# Finding the thickness of a film with (11-20) faces that gives TaNbN2 (P-6m2) a chosen density of states near the Fermi level

Runs with LDA in SIESTA are used to find the thickness of a film with (11-20) faces that brings the density of states near the Fermi level of TaNbN2 (P-6m2) to 0.547 states/eV per atom, within 0.001 states/eV per atom. The structures were relaxed beforehand with PBE. The choice is limited to 4.4, 5.9, 7.4 and 8.9 Å, since runs are possible only there.

A first run at 4.4 Å yields 0.836 states/eV per atom. At the first setting, which lies at one end of those available, the value is too high. It follows that the next candidate is 7.4 Å. This run gives 0.549 states/eV per atom. The target is still further on, so 8.9 Å comes next. It gives 0.547 states/eV per atom. This is within the tolerance, so the search ends after three runs.